Which of 10 crystals that contain nitrogen reaches an effective hole mass of 0.368 mₑ within 0.060 mₑ? We answer this by calculating each candidate in turn with SCAN in GPAW.

Previous calculations supply the minimum direct gap for each candidate, listed here.

```
candidate  structure  minimum direct gap (eV)
NaSbN2          R-3m                    2.502
NaNbN2          R-3m                    1.680
BN          wurtzite                    8.997
TaPbNO2       P4/mmm                    0.866
CaTaNO2       P4/mmm                    0.781
BaTaNO2       P4/mmm                    0.627
GaInN2          P3m1                    0.603
GaAlN2          P3m1                    3.328
RbN3          P4/mmm                    4.261
AlBN2           P3m1                    5.641
```

The search draws on earlier results for crystals that contain nitrogen, in which the effective hole mass is mostly larger where the minimum direct gap is larger. Our first calculation, on NaSbN2, returns 1.768 mₑ. The result exceeds the target. We therefore pick GaInN2, whose minimum direct gap is smaller at 0.603 eV, and obtain 0.226 mₑ. A linear estimate from the last two results suggests a minimum direct gap of about 0.778 eV. Among those left, CaTaNO2 is closest with 0.781 eV. Its result is 0.300 mₑ. Too low. The next candidate, TaPbNO2, has a larger minimum direct gap (0.866 eV) and yields 0.317 mₑ. The search therefore ends with this crystal after four runs.